Which pressure gives the target density in PdO2 (rutile)

Runs in the chgnet package with CHGNet 0.3.0 are used to find the pressure at which the density of PdO2 (rutile) comes to 7.2 g/cm³, to within 0.1 g/cm³. The choice is restricted to 0, 2, 4 and 8 GPa.

At 0 GPa, the first calculation gives 6.8 g/cm³. So far the result is too low. It is known that pressure raises the density. The search therefore moves to 4 GPa, which gives 7.0 g/cm³. The last two runs, joined by a straight line, point to about 8.0 GPa. The run is made at 8 GPa, the nearest setting, and gives 7.2 g/cm³. The result is within the tolerance. The search is complete after three runs.